Share of In replaced by Ga as a control on the band gap of ScIn3O6 (R3)

My aim in this section is to find the share of In replaced by Ga at which ScIn3O6 (R3) attains a band gap of 2.7 eV, to within 0.1 eV. The calculations were done with r2SCAN, using VASP. The available data are limited to the settings 0, 33.3, 66.7 and 100 %.

At 66.7 %, the starting point, the result is 3.5 eV. As the value is too high and its dependence on the setting is not yet known, I made a second run at 0 %. It gives 2.7 eV. With this result inside the tolerance, no further runs are needed. The search took two runs.